Question: which of 10 sheets that contain magnesium has an electron affinity of 3.79 eV, within 0.10 eV? The electron affinity is calculated with rev-vdW-DF2 in VASP 6.6.1, one candidate at a time.

From earlier calculations, the candidates have the following band gaps:

```
candidate          form  band gap (eV)
MgSn2O3        2 layers           0.62
Mg2Al2Se5      2 layers           1.21
MgZnI4     single layer           2.00
Mg2H2O3    single layer           2.40
MgSnO2     single layer           1.91
Mg3ICl5    single layer           4.85
MgSnP2S6       2 layers           1.77
MgCl2          4 layers           5.55
MgIn2Se4   single layer           0.70
MgH2O2         2 layers           3.08
```

The choice uses a trend from earlier results for sheets that contain magnesium: where the band gap is larger, the electron affinity is mostly smaller. The search starts with Mg3ICl5, which gives 2.49 eV. Too low, so next a crystal with a smaller band gap: MgH2O2, at 3.08 eV. It gives 1.53 eV. MgH2O2 does not follow the guide, as its result moved away from the target. So more than band gap matters, and the search continues. Since the value is too low, the next candidate has a smaller band gap: MgSn2O3, with 0.62 eV. Result: 3.75 eV. The search is over: this is the crystal sought. Total: three runs.